**Search over share of Ge replaced by Al for a target density in Hf2Ge (I4/mcm)**

Our aim was to locate the share of Ge replaced by Al at which Hf2Ge (I4/mcm) has a density of 12.041 g/cm³, allowing a deviation of 0.090 g/cm³, and we did this through a series of PET-OMat-S calculations in UPET. Our runs are restricted to 0, 25, 50, 75 and 100 %, which means any answer must come from among these points.

The first run, at 25 %, gave 11.800 g/cm³. The result lay too low. To learn which way to move, we ran a second calculation at 75 %, giving 10.893 g/cm³. Following a straight line through the previous two results, we expected to meet the target at about 12 %. The closest available setting, 0 %, gave 12.239 g/cm³. The settings 0 % and 25 % are neighbours, and the target of 12.041 g/cm³ lies between their results, yet both miss it by more than the tolerance allows. The closest result came from 0 %, at 12.239 g/cm³, and a linear interpolation suggests the target would be reached at about 11 %.